This search covers 10 crystals of space group R-3m that contain selenium. The goal is an elastic constant C33 of 117.6 GPa within 2.0 GPa, and candidates are calculated one after another using PET-OMAD-S in UPET.

Earlier calculations give the following values of mean nearest-neighbour distance for the candidates:

```
candidate   mean nearest-neighbour distance (Å)
CsScSe2                                   2.914
Ge2SeS                                    2.705
LiYSe2                                    2.802
ZnPbSe2                                   2.764
CsYSe2                                    3.032
YTlSe2                                    2.950
LiMoSe2                                   2.585
CsLaSe2                                   3.169
SrPb3Se2S2                                3.004
Y4Se3                                     2.825
```

Earlier results for crystals of space group R-3m that contain selenium show that those with a larger mean nearest-neighbour distance mostly have a lower elastic constant C33. We use this to guide the choice of the next candidate.

Starting with Y4Se3, we obtain 108.9 GPa. To bring the value up toward the target, we try a smaller mean nearest-neighbour distance. ZnPbSe2, at 2.764 Å, gives 104.1 GPa. The rule of thumb failed for ZnPbSe2, whose result moved away from the target. Mean nearest-neighbour distance is only part of the picture, and the search goes on. To bring the value up toward the target, we try a smaller mean nearest-neighbour distance. Ge2SeS, at 2.705 Å, gives 91.1 GPa. With Ge2SeS, the value moved further from the target, which the rule of thumb did not predict. Mean nearest-neighbour distance alone is not enough, so we keep searching. Since the value is too low, the next choice is LiMoSe2, whose mean nearest-neighbour distance of 2.585 Å is smaller. It yields 117.2 GPa. This crystal meets the target of 117.6 GPa within the tolerance, so it is the one we were looking for, found after four runs.